We have 11 crystals of four elements and want the one whose effective hole mass is 0.355 mₑ, within 0.070 mₑ. Each candidate gets its own PBE calculation in Quantum ESPRESSO, one after another. The geometries used here come from an earlier relaxation with PBEsol.

Each candidate's band gap is already known from earlier calculations, and the table below lists them:

| candidate | structure | band gap (eV) |
|---|---|---|
| LaAl2BiO6 | I-42m | 2.60 |
| HfSi2GeO8 | Cmm2 | 2.73 |
| Pb3TeSeS | I4mm | 0.33 |
| Cs2GePbI6 | Fm-3m | 0.80 |
| Al2GaInS6 | P-3m1 | 0.98 |
| LaSc2S4I | P4/mmm | 0.76 |
| Cd4Pb2SeS5 | P3m1 | 1.00 |
| Y2GaBN4 | P3m1 | 0.80 |
| Si2GeSnO8 | Immm | 2.52 |
| ScPb2SbO6 | P4/mmm | 2.27 |
| Al2In2Sb3As | Pmm2 | 0.36 |

For crystals of four elements, earlier results show that the band gap and the effective hole mass mostly rise together, with a larger band gap going along with a larger effective hole mass, and that guides the search. First up is LaAl2BiO6, which gives 1.259 mₑ. The value lies above the target. A crystal with a smaller band gap should help, so Al2GaInS6 (0.98 eV) is next, giving 0.329 mₑ. That settles it: this crystal is the one we were looking for.